I sought the strain along [111] under uniaxial stress at which the volume per atom of AlP (zinc blende) comes to 21.176 Å³ with a tolerance of 0.020 Å³, running RPBE calculations in ABINIT at several settings. The available data are limited to the settings -1, 0, +1 and +2 %.

The first run, at 0 %, gives 21.038 Å³. The search has so far produced a value that is too low. As stretching a crystal usually gives it more volume, the setting to try next is +1 %. Its result is 21.169 Å³. The result falls within the tolerance, and two runs were enough to reach it.